**Adjusting pressure to reach a target Drude plasma energy in Rh (fcc)**

At which pressure does Rh (fcc) have a Drude plasma energy of 10.339 eV, to within 0.020 eV? Calculations with PBEsol in the unnamed plane-wave code are used to answer this. The available settings are 0, 4, 8 and 12 GPa, and runs at settings in between are not possible.

Starting at 12 GPa, the calculation gives 10.591 eV. Starting from an end setting gave a result that is too high. The search therefore proceeds in the one direction left open, to 4 GPa, where the result is 10.348 eV. With this result inside the tolerance, no further runs are needed.